Which of 13 tellurium vacancies in crystals that contain selenium has a defect formation energy of 1.70 eV, within a tolerance of 0.04 eV? To answer this, the defect formation energy of individual candidates is calculated in turn with PBE+D3(BJ) in the unnamed plane-wave code. Values of the maximum shift of a host atom, obtained in earlier calculations, are available for all candidates and are given below.

| candidate | crystal structure | defect | max. shift of a host atom (Å) |
|---|---|---|---|
| Bi2Sb4Te7Se2 | Cm | Te vacancy (site 2 of 7), cell of 29 atoms | 0.487 |
| Ga4TeSe3 | P3m1 | Te vacancy, cell of 31 atoms | 0.336 |
| ZrTeSe | P3m1 | Te vacancy, cell of 26 atoms | 0.277 |
| W2Mo2Te7Se | Pm | Te vacancy (site 6 of 7), cell of 23 atoms | 0.145 |
| TiMoTe2Se2 | P3m1 | Te vacancy (next to 3 Ti), cell of 23 atoms | 0.687 |
| Ga3InTe2Se2 | P3m1 | Te vacancy (site 1 of 2), cell of 31 atoms | 0.234 |
| BiSb3Te5Se | R3m | Te vacancy (site 4 of 5), cell of 29 atoms | 0.692 |
| ZrHf2Te3Se3 | P3m1 | Te vacancy (site 3 of 3), cell of 35 atoms | 0.024 |
| In4Te2SeS | P3m1 | Te vacancy (site 1 of 2), cell of 31 atoms | 0.374 |
| Sb4Te3Se3 | C2/m | Te vacancy (6-fold site), cell of 29 atoms | 0.291 |
| Bi3Te2Se | P3m1 | Te vacancy (site 4 of 4), cell of 35 atoms | 0.320 |
| In2TeSe | Cm | Te vacancy (site 1 of 4), cell of 31 atoms | 0.938 |
| Mo2Te2SeS | P3m1 | Te vacancy (site 2 of 2), cell of 23 atoms | 0.071 |

The choice of candidates draws on earlier results for tellurium vacancies in crystals that contain selenium, which indicate that a larger maximum shift of a host atom mostly goes together with a lower defect formation energy. For the Te vacancy in TiMoTe2Se2, the first crystal considered, the defect formation energy comes out as 1.21 eV. The result is below the target, which points to a crystal with a smaller maximum shift of a host atom. For the Te vacancy in Bi2Sb4Te7Se2, with a maximum shift of a host atom of 0.487 Å, the value obtained is 1.62 eV. A linear estimate from the last two results puts the target near a maximum shift of a host atom of 0.448 Å. The closest remaining candidate is the Te vacancy in In4Te2SeS (0.374 Å), which yields 1.77 eV. After three runs, the search ends without a match. The results so far, read together with the rule that guided the search, place the wanted crystal at a maximum shift of a host atom between 0.374 Å and 0.487 Å. However, none of the remaining candidates falls within this interval. The closest result was that of the Te vacancy in In4Te2SeS, at 1.77 eV, against a target of 1.70 eV.